### Setting the density of Sr2CaTi3O9 (P4/mmm) through the pressure

The question is at which pressure the density of Sr2CaTi3O9 (P4/mmm) reaches 4.74 g/cm³, within 0.01 g/cm³. I answer it with rigid-ion Morse calculations in LAMMPS 22 Jul 2025. The available runs cover 0, 1.5, 3, 4.5 and 6 GPa, with nothing in between.

I start at 0 GPa and get 4.70 g/cm³. The value so far is too low. Since pressure raises the density, I move to 1.5 GPa, which gives 4.74 g/cm³. This lies within the tolerance, so I stop the search.